This search looks for the strain along [100] under uniaxial stress at which the volume per atom of Ca5CdO6 (Cm) hits 15.883 Å³ to within 0.009 Å³, using PBEsol as implemented in the unnamed code. Runs are possible only at -1.5, -0.75, 0, +0.75 and +1.5 %.

Starting point: +0.75 %, which gives 15.926 Å³. Our last value was too high, and since stretching a crystal usually gives it more volume, we know where to look next. The run at -0.75 % gives 15.833 Å³. A linear estimate from the last two runs points to about +0.06 %. We run at the closest available setting, 0 %, and get 15.880 Å³. The result lies within the tolerance, and we stop the search at this point.